The biaxial strain in the (010) plane is sought at which WSb2O6 (Aea2) has a strain normal to the plane of -2.796 % (tolerance 0.300 %). Runs are done with PBEsol in VASP. No settings other than -2, -1, +1 and +2 % can be run.

Starting at -2 %, the result is 3.035 %. The result so far is too high, and a crystal that is stretched in a plane usually gets thinner across it. On that basis the search continues with -1 %, which returns 1.572 %. A straight line through the two latest points meets the target near +2.0 %, so +2 % is chosen. Result: -2.905 %. That meets the target of -2.796 % within the set tolerance, so no further runs are needed.